The aim is to find the share of In replaced by Ga at which InAs (wurtzite) has a density of 5.661 g/cm³, to within 0.010 g/cm³. Each run uses PET-OMAD-S+D3(BJ) in UPET. No setting other than 0, 25, 50, 75 and 100 % is available for a run.

Run one is made at 75 % and gives 5.551 g/cm³. This is too low, and one run does not show which direction to take. A second run at 50 % gives 5.625 g/cm³. Since the last change fell short of the target, the search goes further, to 25 %. It yields 5.690 g/cm³. The results for 25 % and 50 %, two neighbouring settings, enclose the target of 5.661 g/cm³, yet neither is within the tolerance. No setting is found. The best available is 25 %, with 5.690 g/cm³. Linear interpolation between the two suggests about 36 %.